Among 10 crystals that contain antimony, a crystal with a mean nearest-neighbour distance of 2.97 Å is sought, within a tolerance of 0.02 Å. Each candidate is calculated in turn, with PBEsol in VASP 6.6.1. The mean atomic mass is already known for every candidate and is listed below.

| candidate | structure | mean atomic mass (u) |
|---|---|---|
| Ga2In2Sb3As | Amm2 | 101 |
| Au4Pb2SbAs2P | Cm | 150 |
| Mg4Ag3PdSb4 | P-43m | 85 |
| B5Sb4As | R3m | 62 |
| B4Sb2AsP | P3m1 | 49 |
| BiSb | P2/m | 165 |
| AlGa2SbP4 | Amm2 | 52 |
| BSi2Sb | I-42d | 47 |
| In2BSb3 | I-4m2 | 101 |
| SbS2F | P4_2/mmc | 51 |

Earlier results for crystals that contain antimony show that those with a higher mean atomic mass mostly have a larger mean nearest-neighbour distance. This trend guides the choice of candidates here.

For In2BSb3, the first candidate, the calculation gave 2.59 Å.

As the value is too low, the search moved to a higher mean atomic mass, choosing BiSb (165 u). The calculation gave 2.97 Å.

This identifies the crystal in question, and no further candidates were examined.